Which of these 10 crystals that contain silicon has a band gap of 4.5 eV, give or take 0.2 eV? We work through them one by one with HSE06 runs in VASP 6.6.1. The crystal structures were relaxed beforehand with PBEsol. The candidates with their known mean atomic mass:

| candidate | mean atomic mass (u) |
|---|---|
| ScInSi2O7 (C2) | 29.81 |
| Si2GeSnO8 (Immm) | 31.29 |
| Si7Ge5 (P3m1) | 46.65 |
| Ti2SiSnO8 (Pmmm) | 30.88 |
| Si3Pb3N8 (R3) | 58.42 |
| SiGeO4 (F-43m) | 27.45 |
| Si3GeSn2Sb8 (Pm) | 97.74 |
| Mg2SiGeSe6 (R3) | 62.32 |
| Si2P2S (Cmc2_1) | 30.04 |
| Fe2Si3 (P-4c2) | 39.19 |

In earlier results for crystals that contain silicon, those with a higher mean atomic mass mostly showed a smaller band gap. So we lean on the mean atomic mass when choosing. Run 1 is Fe2Si3, and the band gap comes out as 0.9 eV. That falls short. Trying a lower mean atomic mass with SiGeO4 (27.45 u) gives 6.2 eV. From a straight line through the last two results, we'd want a mean atomic mass near 31.22 u. Si2GeSnO8 comes nearest (31.29 u) and gives 4.4 eV. That settles it: this is the crystal we were looking for.